# On the share of N replaced by C required for a target lattice parameter b in TaMoN2 (Pmm2)

Calculations with HSE06 in the unnamed plane-wave code serve to establish the share of N replaced by C at which TaMoN2 (Pmm2) attains a lattice parameter b of 4.995 Å, within 0.006 Å. The available runs are restricted to the settings 0, 16.7, 66.7, 83.3 and 100 %.

The initial run is made at 16.7 % and gives 5.013 Å. The value is too high, but one run alone does not indicate the direction of change, so a second run follows at 0 %, giving 4.996 Å. The result agrees with the target of 4.995 Å within the tolerance, so no further run is needed.